We search 15 crystals of four elements for one with a minimum direct gap of 5.8 eV, within 0.2 eV. One candidate at a time is calculated with PBE0@PBE in GPAW. The crystal structures were relaxed beforehand with a different method, PBE.

The mean atomic mass is known for all candidates and is given below.

```
candidate,mean atomic mass (u)
MgZnCdTe3 (P3m1),97
SrHfAl2O6 (Imm2),42
Rb3K3Au2O2 (P-4m2),80
LaTaPb2O6 (Amm2),83
Al5GaSb2As4 (P1),62
Ba3Nb2PbO9 (P6_3/mmc),63
MgZn2SnO4 (P-42m),42
ZnCd2HgSe4 (Cm),101
MgCd2Te2Se (P3m1),97
MgZnCdO3 (Imm2),42
BaSrZr2O6 (Amm2),50
LiAlAs2O7 (C2),27
AuSn2PO6 (Pmm2),56
KLaPdO3 (C2/m),55
KTa2HO6 (R3),50
```

Earlier results for crystals of four elements show that those with a higher mean atomic mass mostly have a smaller minimum direct gap. This rule guides the choice of the next candidate. Candidate 1 is AuSn2PO6, with a calculated minimum direct gap of 2.3 eV. The value is short of the target, so a crystal with a lower mean atomic mass comes next. For LiAlAs2O7, with 27 u, the result is 5.8 eV. No further crystals need to be checked, because this result is within the tolerance. This crystal is the one that was looked for.